The task is to identify, among 12 crystals of space group Pmm2, a crystal whose longitudinal speed of sound equals 4.73 km/s within 0.09 km/s. Calculations are performed with PET-MAD-S 1.6 in UPET 0.3.1 for one candidate at a time. Values of the mean nearest-neighbour distance from earlier calculations are available for all candidates and are listed below.

| candidate | mean nearest-neighbour distance (Å) |
|---|---|
| AlGaAsN | 2.10 |
| Sr2Li2AsP | 2.75 |
| InCuSeS | 2.39 |
| TiWSi2 | 2.61 |
| AlCuSeS | 2.31 |
| GaInSbAs | 2.59 |
| AlGaBiP | 2.50 |
| Nb4CN3 | 2.20 |
| AlInSbAs | 2.59 |
| CdGeCS | 2.12 |
| GaCuSeS | 2.32 |
| MgZnTeSe | 2.56 |

Among crystals of space group Pmm2, a larger mean nearest-neighbour distance has in earlier results mostly gone together with a lower longitudinal speed of sound. The search uses this to decide which candidate to try.

The search starts with AlGaBiP, whose longitudinal speed of sound is calculated to be 4.27 km/s. To raise the value toward the target, a crystal with a smaller mean nearest-neighbour distance is chosen next: InCuSeS, at 2.39 Å, which gives 4.24 km/s. For InCuSeS the result departs from the target instead of approaching it, so the mean nearest-neighbour distance cannot be all that matters. The search goes on from here. Since the result lies below the target, we turn to a crystal with a smaller mean nearest-neighbour distance, namely AlCuSeS at 2.31 Å. It gives 5.30 km/s. By a straight line through the last two results, the target lies near a mean nearest-neighbour distance of 2.35 Å. GaCuSeS comes closest among the rest (2.32 Å) and gives 4.78 km/s. This crystal thus meets the target within the tolerance, which concludes the search after four runs.